The biaxial strain in the (001) plane at which the strain normal to the plane of Sc2GeTe2Se2 (I-4m2) attains -0.23 %, to within 0.05 %, is to be determined. For this purpose, calculations are carried out with PBEsol using GPAW 26.7.0. The settings open to calculation are restricted to -2, -1, +1 and +2 %.

A value of 0.25 % results from the first run, at -1 %. The value obtained so far is too high. Since a crystal that is stretched in a plane usually gets thinner across it, the next run is made at +2 %, which gives -0.51 %. From a straight line through the two most recent results, the target is expected at about +0.9 %. At +1 %, the closest setting available, -0.26 % is obtained. The tolerance is thereby met, and no further runs are needed.